The task is to find, among 11 crystals that contain tin, a crystal with an elastic constant C33 of 248 GPa to within 8 GPa. Each candidate is calculated in turn with SevenNet-l3i5 in SevenNet 0.13.0.

Values of the mean nearest-neighbour distance from earlier calculations are available for all candidates and appear in the table that follows.

```
candidate           mean nearest-neighbour distance (Å)
Sn9C (I-4)                                       2.5741
Ni3Cu3Sn2 (R-3m)                                 2.5487
Ba3Zr2SnO9 (P-3m1)                               2.2845
HfSnO4 (P-42_1m)                                 2.0894
Si3Sn5 (P3m1)                                    2.6509
Sr2ZrSnO6 (P4/mmm)                               2.2348
Si7Sn9 (P3m1)                                    2.6071
SrSnF4 (R-3m)                                    2.5195
SnSb2O6 (R3)                                     2.0595
Ba2NbSnO6 (P4/mmm)                               2.2578
Cd2GeSnO6 (R3)                                   2.0134
```

Previous results for crystals that contain tin suggest that their elastic constant C33 mostly falls as the mean nearest-neighbour distance rises, being lower where the mean nearest-neighbour distance is larger. This relation guided which candidates were tried.

We begin with HfSnO4, which gives 377 GPa. To bring the result down, we choose a crystal with a larger mean nearest-neighbour distance, Ba2NbSnO6 at 2.2578 Å, which gives 243 GPa. That places it within the tolerance, and the search concludes after two runs.